In this example we had 12 crystals that contain tellurium and wanted to find one with a maximum zone-centre phonon frequency without LO shift of 210 cm⁻¹, within 7 cm⁻¹. We calculated the maximum zone-centre phonon frequency without LO shift with LDA in VASP 6.6.1, one candidate at a time.

To guide the search, we used the mean atomic mass, which was already known for all candidates. The table below gives it.

| candidate | mean atomic mass (u) |
|---|---|
| ZrTe (NiAs type) | 109.41 |
| ZnCd2Hg3Te6 (Cm) | 138.13 |
| Zn3SiTe (Pmmm) | 70.36 |
| AlGeTe3 (P-31m) | 96.48 |
| KNaTe (P4/nmm) | 63.23 |
| GeBiSbTe4 (I-4m2) | 130.54 |
| Cs2Zn3TeN2 (P6/mmm) | 77.20 |
| Cd2TeS (P3m1) | 96.12 |
| ZnTe (zinc blende) | 96.49 |
| CdHgTeSe (Pmm2) | 129.89 |
| Zn2TeS (P3m1) | 72.60 |
| ZnPbTeSe (Pmm2) | 119.79 |

Our choice was guided by earlier results for crystals that contain tellurium. In those, a higher mean atomic mass had mostly come with a lower maximum zone-centre phonon frequency without LO shift.

The first candidate was ZnCd2Hg3Te6, and its maximum zone-centre phonon frequency without LO shift came out as 184 cm⁻¹. Since the value was too low, the next candidate needed a lower mean atomic mass. We took GeBiSbTe4 (130.54 u), which gave 115 cm⁻¹. Against the rule of thumb, GeBiSbTe4 took us further from the target. This showed that the mean atomic mass alone did not decide the result, and the search went on. Since the value was too low, the next candidate needed a lower mean atomic mass. We took ZnPbTeSe (119.79 u), which gave 217 cm⁻¹. This was the crystal we had been looking for, so the search stopped here.